**Determination of the biaxial strain in the (001) plane at which B2AsN (P-4m2) attains a specified minimum optical phonon frequency**

The biaxial strain in the (001) plane at which the minimum optical phonon frequency of B2AsN (P-4m2) reaches 306.8 cm⁻¹, within 1.0 cm⁻¹, is sought. It is determined by calculations with rev-vdW-DF2 in CP2K. Runs are limited to the following settings: 0, +0.5, +1 and +1.5 %.

A first calculation is made at 0 %, with the result 315.4 cm⁻¹.
At the outermost setting used in the first run, the value came out too high, which leaves only the settings on one side. Of these, +0.5 % is taken next and gives 313.2 cm⁻¹.
The result moved toward the target without reaching it. Continuing to +1 % gives 309.5 cm⁻¹.
A straight line through the last two runs reaches the target at about +1.36 %. The nearest available setting, +1.5 %, gives 304.6 cm⁻¹.
No available setting gives a result within the tolerance. The target of 306.8 cm⁻¹ lies between the results for +1 % and +1.5 %, which are neighbouring settings, but neither result is close enough. The closest is obtained at +1.5 %, with 304.6 cm⁻¹. A straight line between the two results reaches the target at about +1.28 %.